### Tuning the band gap of NaLiI6O16 (P-4) by varying the pressure

Runs with PBE in CP2K are to find the pressure at which the band gap of NaLiI6O16 (P-4) is 2.622 eV, within 0.020 eV. Runs are possible only at 0, 2.5, 5 and 10 GPa.

Beginning at 0 GPa: 2.924 eV. With the first run at an end of the range and its value too high, only one direction is left. Running 5 GPa gives 2.622 eV. The target of 2.622 eV is met within tolerance, so the search stops here.